### Films with (100) faces with a prescribed density of states near the Fermi level

Problem: which of 11 films with (100) faces has a density of states near the Fermi level of 0.411 states/eV per atom, within 0.040 states/eV per atom? The density of states near the Fermi level is calculated with PBE in Quantum ESPRESSO 7.5, one candidate at a time.

From earlier calculations, the mean nearest-neighbour distance of every candidate is known. The values are:

<table>
<tr><th>candidate</th><th>crystal structure</th><th>film</th><th>mean nearest-neighbour distance (Å)</th></tr>
<tr><td>TiNiSi(100)</td><td>Pnma</td><td>6.2 Å</td><td>2.358</td></tr>
<tr><td>LiY3Ag(100)</td><td>–</td><td>8 Å, Li at the surface</td><td>3.041</td></tr>
<tr><td>Zr2Hf3N5(100)</td><td>C2/m</td><td>14.0 Å</td><td>2.182</td></tr>
<tr><td>HfTiN(100)</td><td>Pmn2_1</td><td>4.7 Å</td><td>2.026</td></tr>
<tr><td>AlCu2IN2(100)</td><td>I-4m2</td><td>7.6 Å</td><td>2.023</td></tr>
<tr><td>BaCoNiAs2(100)</td><td>I-4m2</td><td>4.0 Å</td><td>2.459</td></tr>
<tr><td>Zr2HfN3(100)</td><td>P2_1/m</td><td>16.8 Å</td><td>2.212</td></tr>
<tr><td>TiTaSi3Ge(100)</td><td>C2</td><td>6.4 Å</td><td>2.564</td></tr>
<tr><td>La2Sb(100)</td><td>I4/mmm</td><td>7.0 Å</td><td>3.310</td></tr>
<tr><td>Zr3Ti2N5(100)</td><td>C2/m</td><td>10.6 Å</td><td>2.118</td></tr>
<tr><td>MnAlGe(100)</td><td>P4/nmm</td><td>3.9 Å</td><td>2.555</td></tr>
</table>

The choice is guided by earlier results for films with (100) faces: in these, a larger mean nearest-neighbour distance mostly comes with a higher density of states near the Fermi level.

First candidate: MnAlGe(100), with 0.856 states/eV per atom.

Too high. Next is a crystal with a smaller mean nearest-neighbour distance, namely Zr3Ti2N5(100) (2.118 Å), which gives 0.450 states/eV per atom.

This crystal meets the target 0.411 states/eV per atom within the tolerance, so it is the one sought. The search ends after two runs.